## What share of Sn replaced by Pt gives SnS2 (CdI2 type) the lattice parameter a we want?

The aim is to find the share of Sn replaced by Pt that gives SnS2 (CdI2 type) a lattice parameter a of 3.655 Å, within 0.006 Å. This is worked out with a series of calculations using rVV10 in the unnamed plane-wave code. The choice is limited to the settings that can actually be calculated, namely 0, 25, 50, 75 and 100 %.

To begin with, a run at 100 % gives 3.626 Å.

The opening run sat at one end of the range of settings, and its value was too low. With only one direction left to explore, we move to 50 %, which produces 3.679 Å.

Drawing a straight line through the last two results puts the target near 73 %. We take 75 %, the closest setting on offer, and get 3.655 Å.

That is close enough, and the search ends.